## Screening indium-doped crystals that contain oxygen for a target change in volume per atom

The question is which of 11 indium-doped crystals that contain oxygen has a change in volume per atom of 6.22 %, to within 0.30 %. The change in volume per atom is calculated for one candidate at a time with PBE in GPAW 26.7.0.

Earlier calculations give the following values of distance to the site's neighbours for the candidates.

| candidate | crystal structure | defect | mean distance to neighbours (Å) |
|---|---|---|---|
| Mg3ZnO4 | Pm-3m | In-doped, cell of 32 atoms | 2.2169 |
| HfSiO4 | F-43m | In-doped, cell of 24 atoms | 2.0103 |
| Ba2ZrSnO6 | P4/mmm | In-doped, cell of 40 atoms | 2.1715 |
| SnSiO4 | C222_1 | In-doped, cell of 24 atoms | 2.0486 |
| CdO | zinc blende | In-doped, cell of 32 atoms | 2.1055 |
| YNbSi2O8 | I-4 | In-doped, cell of 24 atoms | 2.1000 |
| CdSnO3 | R32 | In-doped, cell of 30 atoms | 2.2160 |
| Hf2SiGeO8 | I-4 | In-doped, cell of 24 atoms | 2.2960 |
| HfGeSn2O8 | Immm | In-doped, cell of 24 atoms | 2.1563 |
| SiGeO4 | I-4 | In-doped, cell of 30 atoms | 2.0424 |
| MgZnGe2O6 | R3 | In-doped, cell of 40 atoms | 2.2047 |

For indium-doped crystals that contain oxygen, earlier data show a smaller change in volume per atom mostly accompanying a larger distance to the site's neighbours. That trend informs which candidate comes next.

We begin with In-doped HfGeSn2O8. Its change in volume per atom is calculated as 1.42 %. That is too low, so a crystal with a smaller distance to the site's neighbours is next: In-doped HfSiO4, whose distance to the site's neighbours is 2.0103 Å. It gives 8.15 %. A straight line through the last two results puts the target at a distance to the site's neighbours of about 2.0522 Å. Of those left, In-doped SnSiO4 (2.0486 Å) is nearest, and it gives 6.35 %. This crystal meets the target of 6.22 %, so no further candidates need checking.